Search over the biaxial strain in the (0001) plane for a target mean nearest-neighbour distance of MgNi2O3 (P-3m1)

For MgNi2O3 (P-3m1), the biaxial strain in the (0001) plane giving a mean nearest-neighbour distance of 2.0899 Å (within 0.0020 Å) is determined by a series of PET-OMat-S runs in UPET. No settings other than -3, -2, -1 and 0 % were considered in the runs.

The search is started at -1 %, which gives 2.1035 Å. The result is too high, and stretching a crystal usually moves its atoms apart. The next setting is therefore -3 %, for which 2.0840 Å is obtained. From the last two runs, a straight line suggests about -2.4 %. The closest setting available is -2 %, which yields 2.0939 Å. The results for the neighbouring settings -3 % and -2 % bracket the target of 2.0899 Å, and no setting in between is available. Neither is within the tolerance. -2 % is closest, with 2.0939 Å. By linear interpolation the target corresponds to about -2.4 %.